You wanted to know what pressure brings the band gap of Ta3VO10 (Pm) to 1.73 eV, give or take 0.01 eV. I ran PBEsol calculations in Quantum ESPRESSO 7.5 to find out. The calculations can only be run at 0, 5, 10, 15 and 20 GPa.

At 0 GPa, the starting point, the result was 1.45 eV. The opening run took the setting at one limit of the range and fell short. Every remaining candidate therefore lay on one side, and 10 GPa came next, giving 1.59 eV. Fitting a straight line to the last two runs points to about 20.0 GPa. The run at 20 GPa, as close to that as the settings allow, gave 1.73 eV. That falls within the tolerance, so no further runs were needed.